At what biaxial strain in the (001) plane does the density of Na2HgO2 (I4/mmm) reach 6.222 g/cm³, within 0.020 g/cm³? Calculations with PET-OMat-S in UPET 0.3.1 were used to find out. Bear in mind that we can only look at -4.5, -3, -1.5 and 0 %, since those are the settings for which runs can be done here.

The first run, at 0 %, gives 5.734 g/cm³. The value so far is too low. Since stretching a crystal usually lowers its density, the next setting to try is -3 %, which gives 6.044 g/cm³. From the last two runs, a linear estimate places the target at about -4.7 %. At -4.5 %, the closest available setting, the result is 6.212 g/cm³. This is within the tolerance of the target, so the search stops here after three runs.